Finding the right pressure for a target lattice parameter c in Ge2C3 (R-3m)

Using rVV10 in the unnamed plane-wave code, I looked for the pressure at which the lattice parameter c of Ge2C3 (R-3m) equals 46.851 Å to within 0.050 Å. The settings available to me were limited to 0, 1.5, 3 and 4.5 GPa.

I started at 1.5 GPa and got 47.180 Å. So far the value was too high. It is well established that pressure usually shortens the lattice parameters, so the next setting to try was 3 GPa, and it gave 46.862 Å. This is within the tolerance, so the search is over.